The question here is which pressure gives HfC (zinc blende) a lattice parameter a of 4.969 Å, within 0.006 Å. I calculated it with PET-MAD-S 1.6+D3(BJ) in UPET. I have 0, 4, 8 and 12 GPa to choose from when setting up runs, and nothing in between.

At 0 GPa the result is 5.009 Å.

The result so far is too high. Since pressure usually shortens the lattice parameters, I moved to 8 GPa, which gives 4.931 Å.

By a straight line through the two latest results the target lies at about 4.1 GPa. At 4 GPa, the closest available, I get 4.967 Å.

The target of 4.969 Å is met within the tolerance, and the search stops.